# Films with (10-10) faces that contain carbon: selection by work function

The task is to find which of 9 films with (10-10) faces that contain carbon has a work function of 3.5 eV, within 0.1 eV. Single-candidate runs with r2SCAN in VASP are used. For each candidate, the mean nearest-neighbour distance from earlier calculations is as follows.

<table>
<tr><th>candidate</th><th>crystal structure</th><th>film</th><th>mean nearest-neighbour distance (Å)</th></tr>
<tr><td>TiMoC2(10-10)</td><td>R-3m</td><td>3.5 Å</td><td>2.0325</td></tr>
<tr><td>Hf2TiC3(10-10)</td><td>P-3m1</td><td>8.3 Å</td><td>2.1253</td></tr>
<tr><td>Ta2NbC3(10-10)</td><td>P-3m1</td><td>10.9 Å</td><td>2.1186</td></tr>
<tr><td>Ta2C(10-10)</td><td>CdI2 type</td><td>13.4 Å</td><td>2.1616</td></tr>
<tr><td>LiC6(10-10)</td><td>P6/mmm</td><td>3.7 Å</td><td>1.4639</td></tr>
<tr><td>Nb6C5N(10-10)</td><td>P-31m</td><td>4.6 Å</td><td>2.0635</td></tr>
<tr><td>Sc2CO(10-10)</td><td>R-3m</td><td>5.6 Å</td><td>2.0922</td></tr>
<tr><td>HfTi2CN2(10-10)</td><td>P-3m1</td><td>8.0 Å</td><td>2.0338</td></tr>
<tr><td>Zr2TaC3(10-10)</td><td>P-3m1</td><td>8.4 Å</td><td>2.1651</td></tr>
</table>

Earlier results for films with (10-10) faces that contain carbon show that those with a larger mean nearest-neighbour distance mostly have a smaller work function. This guides the choice of candidates.

The search begins with HfTi2CN2(10-10), for which the calculated work function is 4.1 eV. This is too high, so a crystal with a larger mean nearest-neighbour distance is next: Zr2TaC3(10-10), with a mean nearest-neighbour distance of 2.1651 Å. It gives 3.6 eV. This is within the tolerance of the target, so this crystal is the one sought.